For 10 crystals of space group Pmm2, the mean nearest-neighbour distance is not yet known. The crystal that reaches 2.12 Å, within 0.03 Å, is located by calculating the candidates successively with PBE in the unnamed plane-wave code. The mean atomic mass is already known for each candidate and is listed below:

```
candidate	mean atomic mass (u)
MgZn2O3	33.8
Zr3TiO8	37.5
Ca2ZrTiO6	31.5
Ti3Co2Ni2Si5	43.3
ScTa2V	114.4
ZnCd2Pt	121.3
CuPd5Sn2	104.1
MnFe2Pt	90.4
Hf3TiS8	70.0
Li3Al2Pd3	49.3
```

The selection is guided by a trend found earlier for crystals of space group Pmm2: those with a higher mean atomic mass tend to have a larger mean nearest-neighbour distance.

1. The search begins with CuPd5Sn2. Its mean nearest-neighbour distance is calculated to be 2.77 Å.
2. Since the value is too high, Zr3TiO8 is calculated next, its mean atomic mass (37.5 u) being lower. The result is 2.00 Å.
3. A straight line through the preceding two results points to a mean atomic mass of about 47.9 u. The candidate nearest this value is Li3Al2Pd3 (49.3 u), for which 2.64 Å is obtained.
4. According to a linear estimate, a mean atomic mass of approximately 39.7 u should meet the target. The nearest of the remaining crystals is Ti3Co2Ni2Si5, whose mean atomic mass is 43.3 u, and the calculation gives 2.37 Å.

The search is concluded with a negative result. According to the results so far and the rule applied, the mean atomic mass of the sought crystal ought to lie in the interval from 37.5 u to 43.3 u. Every untried candidate lies outside it. The closest value recorded is 2.00 Å, for Zr3TiO8.